**A target net spin moment per atom among crystals that contain arsenic**

Target: a net spin moment per atom of 1.3 μB, within 0.1 μB, among 11 crystals that contain arsenic. Each candidate is calculated in turn using PBEsol in VASP. Before the calculations, the structures were relaxed using PBE.

For each candidate, the density of states near the Fermi level from earlier calculations is as follows.

<table>
<tr><th>candidate</th><th>structure</th><th>DOS within 0.2 eV of the Fermi level (states/eV per atom)</th></tr>
<tr><td>MnCoAs2</td><td>Pmn2_1</td><td>0.86</td></tr>
<tr><td>NaFe2As2</td><td>I4/mmm</td><td>0.78</td></tr>
<tr><td>FeMoAs2</td><td>Pmn2_1</td><td>0.62</td></tr>
<tr><td>MnNiAs</td><td>half-Heusler</td><td>0.28</td></tr>
<tr><td>Mn2SbAs</td><td>P-6m2</td><td>0.59</td></tr>
<tr><td>FeReAs</td><td>P-62m</td><td>0.72</td></tr>
<tr><td>TiInAs2</td><td>P3m1</td><td>0.72</td></tr>
<tr><td>KMn2As2</td><td>I4/mmm</td><td>0.66</td></tr>
<tr><td>Mn2AlAs</td><td>P2_1</td><td>0.61</td></tr>
<tr><td>CeAsS</td><td>P4/nmm</td><td>1.80</td></tr>
<tr><td>Mn3Ni3AsP2</td><td>P-6</td><td>0.68</td></tr>
</table>

The choice is guided by earlier results for crystals that contain arsenic: where the density of states near the Fermi level is higher, the net spin moment per atom is mostly smaller.

The search starts with Mn2AlAs, which gives 1.0 μB. Below target. Next is MnNiAs, whose density of states near the Fermi level is lower, at 0.28 states/eV per atom. It returns 1.3 μB. That matches the target of 1.3 μB within the tolerance, so this is the crystal looked for, found after two runs.